# Which pressure brings the density of ZrIn2S2N2 (P-6m2) to a set value?

The task is to find the pressure at which ZrIn2S2N2 (P-6m2) has a density of 5.33 g/cm³, within 0.02 g/cm³. Calculations with BLYP in VASP 6.6.1 provide the answer. Only the settings 0, 2, 4 and 8 GPa are available for runs.

You start at 0 GPa and obtain 5.14 g/cm³. The current value is too low. From physics we know that pressure raises the density, so 2 GPa is the sensible next choice. It yields 5.24 g/cm³. Drawing a straight line through the last two results puts the target near 3.8 GPa. The run at 4 GPa, the nearest setting, gives 5.34 g/cm³. The value is within the tolerance, and the search ends after three runs.